Using PW91 in SIESTA 5.4.2, we look for the pressure at which Ta3Nb2Ru3 (R-3m) has a density of 12.842 g/cm³, give or take 0.030 g/cm³. The workflow supports runs at 0, 3, 6 and 12 GPa and at no other settings.

The starting point is 12 GPa, with a result of 13.334 g/cm³.

The value so far is too high. Since pressure raises the density, the next setting to try is 6 GPa, which gave 13.015 g/cm³.

Drawing a straight line through the last two results puts the target at about 2.7 GPa. We run at 3 GPa, the closest setting available, and get 12.850 g/cm³.

With that, the result is within the tolerance and the search is done.

The table below lists every run from this section in the order it was carried out.

<table>
<tr><th>pressure (GPa)</th><th>density (g/cm³)</th></tr>
<tr><td>12</td><td>13.334</td></tr>
<tr><td>6</td><td>13.015</td></tr>
<tr><td>3</td><td>12.850</td></tr>
</table>